Which pressure gives ScAlO3 (I4/mcm) the wanted volume per atom

Finding the pressure at which the volume per atom of ScAlO3 (I4/mcm) is 9.10 Å³, within 0.03 Å³, took several PET-OMAD-S calculations in UPET, which I describe below. Bear in mind that the calculations can be set up at 0, 4, 8 and 16 GPa and at no other settings.

At 8 GPa, the first calculation came out at 9.01 Å³. Since the value was too low and pressure lowers the volume per atom, the sensible next step was 0 GPa. It gave 9.34 Å³. The last two runs, joined by a straight line, point to about 5.8 GPa. I ran the nearest setting available, 4 GPa, which came out at 9.16 Å³. The search ended without a match. The target of 9.10 Å³ lies between the results for the neighbouring settings 4 GPa and 8 GPa, but neither comes within the tolerance. 4 GPa is the closer one, giving 9.16 Å³. Interpolating linearly between the two, the target would be reached at about 5.6 GPa.

The runs I mentioned are gathered in the following table, in the same order as I ran them.

| pressure (GPa) | volume per atom (Å³) |
|---|---|
| 8 | 9.01 |
| 0 | 9.34 |
| 4 | 9.16 |